Among 10 crystals of space group P3m1, I wanted one with a minimum direct gap of 0.503 eV, to within 0.080 eV. The minimum direct gap was calculated with rSCAN in VASP 6.6.1 for one candidate at a time. Structure relaxation was done earlier with PBE, and I kept those structures here.

The candidates, with their known mean atomic mass:

| candidate | mean atomic mass (u) |
|---|---|
| Sn2PbTe2Se | 129.8 |
| MgZnO2 | 30.4 |
| K2NaNb3S9 | 44.6 |
| GeSn2Te2Se | 107.4 |
| ScGaN2 | 35.7 |
| Al3InP4 | 40.0 |
| K2NaNb3Se9 | 72.7 |
| Si5Ge | 35.5 |
| Al3GaIn2N6 | 38.7 |
| LaYO3 | 55.2 |

The choice follows a trend seen earlier among crystals of space group P3m1, where a higher mean atomic mass mostly goes with a smaller minimum direct gap.

The search starts at K2NaNb3S9, whose minimum direct gap is 0.788 eV.

Too high. I moved to K2NaNb3Se9, whose mean atomic mass is higher at 72.7 u, and got 0.486 eV.

That is close enough to 0.503 eV, so the search ends with this crystal.